Goal: find which of 10 crystals of three elements has a band gap of 4.5 eV, within 0.2 eV. We calculate the band gap one candidate at a time with PBE0 in the unnamed plane-wave code. We take structures that were relaxed beforehand with r2SCAN, not with the method of these calculations.

The mean atomic mass is already known for every candidate:

| candidate | mean atomic mass (u) |
|---|---|
| Ca2SnO4 (Imma) | 37.6 |
| NbAlO4 (Cmc2_1) | 30.6 |
| NbAlO4 (Pbcn) | 30.6 |
| In5Sb2P3 (R3m) | 91.1 |
| YPO4 (I4_1/amd) | 30.6 |
| CdPbS2 (I4/mcm) | 95.9 |
| AgGaS2 (R-3m) | 60.4 |
| Zr3HfO8 (Pmmm) | 48.3 |
| Al6GaP7 (Cm) | 32.0 |
| Cd2SnO4 (Imma) | 58.2 |

Among crystals of three elements, a higher mean atomic mass mostly goes with a smaller band gap, according to earlier results. The search uses this to pick candidates. Starting candidate CdPbS2. Result: 0.9 eV. We need a higher value and turn to AgGaS2, with a lower mean atomic mass of 60.4 u. It returns 2.4 eV. The result lies below the target. Next is Ca2SnO4, whose mean atomic mass is lower (37.6 u), and it yields 4.5 eV. That matches 4.5 eV, and the search ends with this crystal after three runs.